On the strain along [0001] under uniaxial stress at which TiCrC2 (R-3m) attains a set minimum optical phonon frequency

The search concerns TiCrC2 (R-3m): which strain along [0001] under uniaxial stress gives a minimum optical phonon frequency of 193 cm⁻¹, within 1 cm⁻¹? It is carried out with PBEsol in the unnamed code. Runs can be performed at the following settings only: -3.6, -2.4, -1.2 and 0 %.

At 0 %, the first result is 178 cm⁻¹.

The result from the first run, made at one end of the settings, is too low. The search is thus confined to one side, and -2.4 % follows. The value obtained is 193 cm⁻¹. This is close enough to the target. The search was completed in two runs.